The question is which of 9 crystals of space group Pmm2 reaches an effective hole mass of 0.218 mₑ, with a tolerance of 0.050 mₑ. Candidates are calculated individually with LDA in VASP 6.6.1.

The band gap of each candidate is known from earlier calculations and is listed below.

```json
[
  {"candidate": "Si11Ge", "band gap (eV)": 0.4},
  {"candidate": "Zn2Cd2SeS3", "band gap (eV)": 1.0},
  {"candidate": "Cd4Te2SeS", "band gap (eV)": 0.4},
  {"candidate": "Ta3SbO10", "band gap (eV)": 1.5},
  {"candidate": "Al3Ga3As2P4", "band gap (eV)": 1.2},
  {"candidate": "TiSnPb2O6", "band gap (eV)": 2.3},
  {"candidate": "SrTiSeO2", "band gap (eV)": 1.0},
  {"candidate": "BaZrSnPbO6", "band gap (eV)": 3.2},
  {"candidate": "Zr2HfTiO8", "band gap (eV)": 2.7}
]
```

In earlier results for crystals of space group Pmm2, the band gap and the effective hole mass mostly rise together: a larger band gap comes with a larger effective hole mass. This is used to select candidates.

The first calculation, for TiSnPb2O6, yields an effective hole mass of 0.534 mₑ. The value exceeds the target, so the search moves to a smaller band gap. Ta3SbO10, at 1.5 eV, gives 1.909 mₑ. Against the trend, Ta3SbO10 moves the result away from the target. The search continues, with band gap treated as a guide rather than a rule. To bring the value down, Si11Ge is calculated next, with a smaller band gap of 0.4 eV. It yields 0.211 mₑ. With this result the target of 0.218 mₑ is met, and the search stops after three runs.